The task is set for SiGeSn (C2/m). At which biaxial strain in the (001) plane does its mean nearest-neighbour distance come to 2.4571 Å, within 0.0008 Å? Calculations with PBEsol in GPAW are used to answer this. The runs are limited to -0.5, 0, +0.5 and +1 %.

The first run is made at +1 %. It gives 2.4737 Å.

0 % is chosen next. The reason is that the current value is too high and stretching a crystal usually moves its atoms apart. The run at 0 % gives 2.4629 Å.

A straight line through the last two results points to about −0.54 %. The closest available setting, −0.5 %, gives 2.4577 Å.

This is within the tolerance, and the search ends.

The table below lists each run from the text above. The order is that in which the runs were made.

```
strain (%)  mean nearest-neighbour distance (Å)
1                                        2.4737
0                                        2.4629
−0.5                                     2.4577
```